Sought is the crystal among 11 crystals that contain cobalt with a density of 5.0 g/cm³, within 0.2 g/cm³. The density is calculated one candidate at a time with SevenNet-l3i5 in SevenNet. The following table gives the mean atomic mass of each candidate, known in advance.

```
candidate     structure  mean atomic mass (u)
Co4Pd              Cmcm                 68.43
Cr2FeCoMo2B4       P2/m                 45.39
CoNi2Si6          P-3m1                 38.31
Sc6CoTe2          P-62m                 64.87
CoGe           P6_3/mmc                 65.78
Co2Pt2Si3Ge          Pm                 83.11
MnFeCo3Ni3         P4mm                 57.96
CoNiF4             Cmmm                 32.27
FeCo3Pt3Mo         Pmm2                114.23
Al5Co2NiCu2        P4mm                 43.86
CoNiSiGe         Pmc2_1                 54.59
```

In choosing among the candidates, use is made of the observation that, for crystals that contain cobalt, a higher mean atomic mass mostly goes with a higher density.

The first candidate is Co2Pt2Si3Ge, with a density of 10.0 g/cm³. Too high. A lower mean atomic mass is chosen next, that of Cr2FeCoMo2B4 (45.39 u), which yields 7.8 g/cm³. Since the value is too high, CoNi2Si6 is calculated next for its lower mean atomic mass of 38.31 u. The result is 4.9 g/cm³. This matches 5.0 g/cm³ within the tolerance, so the search is concluded with this crystal.